Problem: at which biaxial strain in the (0001) plane does the strain normal to the plane of NaCoO2 (R-3m) reach −0.58 %, within 0.10 %? I answer this with r2SCAN calculations in VASP. Runs are only possible at -2, -1, +1 and +2 %.

The first run, at −1 %, gives 0.63 %. So far the value is too high. From physics, a crystal that is stretched in a plane usually gets thinner across it. I therefore continue with +1 %, and the result is −0.63 %. That is close enough to the target of −0.58 %, and I stop.